**Strain along [0001] under uniaxial stress needed for a given volume per atom in Ti4CrAlN2 (P-6m2)**

Target for Ti4CrAlN2 (P-6m2): volume per atom of 12.591 Å³, tolerance 0.006 Å³. The setting varied is strain along [0001] under uniaxial stress. Calculations use PBEsol in VASP. We can compute at -0.5, 0, +0.5 and +1 %, and at no setting in between.

First run at 0 % gives 12.505 Å³. Current result: too low. Because stretching a crystal usually gives it more volume, +0.5 % is the setting to try next. The run gives 12.547 Å³. Straight-line estimate: +1.02 %. Next run at +1 %, the nearest available, returns 12.589 Å³. The target is met within tolerance after three runs. No further runs.

The table below lists every run from this entry in order of execution.

| strain (%) | volume per atom (Å³) |
|---|---|
| 0 | 12.505 |
| 0.5 | 12.547 |
| 1 | 12.589 |